Choosing the biaxial strain in the (0001) plane that gives Al2O3 (R-3c) its target minimum direct gap

We seek the biaxial strain in the (0001) plane at which Al2O3 (R-3c) has a minimum direct gap of 6.66 eV (tolerance 0.03 eV). The minimum direct gap is calculated with LDA, using CP2K. We may carry out runs at -2, -1, 0, +1 and +2 % and at no intermediate or additional settings.

A first calculation at 0 % yields 6.39 eV.

The value is below the target. With a single run the direction is unknown, so we try -2 %, which gives 6.76 eV.

A linear estimate from the last two runs puts the target near -1.5 %. We take the closest setting, -1 %, and obtain 6.59 eV.

No setting meets the tolerance. The neighbouring settings -2 % and -1 % give results either side of the target of 6.66 eV, but neither lies close enough. The nearer is -1 %, with 6.59 eV, and a straight line between the two results reaches 6.66 eV at about -1.4 %.